**A crystal with a given density among crystals of three elements**

Search over 12 crystals of three elements for a density of 4.572 g/cm³ within 0.200 g/cm³. Method: rev-vdW-DF2 in VASP 6.6.1, one candidate per run.

Already available for all candidates is the mean atomic mass:

```
candidate          mean atomic mass (u)
Sn6Se11S (Cm)                      89.6
ZrTiTe4 (P-3m1)                   108.2
Mo2TeS3 (P-3m1)                    69.3
Ga2NCl (Pmn2_1)                    47.2
TiZnNi2 (Heusler)                  57.7
TaW3Se8 (Pmm2)                    113.7
V4Te7Se (P3m1)                     98.0
HfTeSe (P2_1/m)                   128.4
CrNiO4 (Amm2)                      29.1
CuAg2Ru (P3m1)                     95.1
Mo5Se6S4 (P-3m1)                   72.1
Mo4Se7S (R3m)                      80.7
```

Guide: for crystals of three elements, earlier results show a higher density mostly where the mean atomic mass is higher.

The first run, for TaW3Se8, gives 9.036 g/cm³. Too high. Next is Ga2NCl, whose mean atomic mass is lower (47.2 u). Result: 4.408 g/cm³. This crystal is therefore the answer, found after two runs.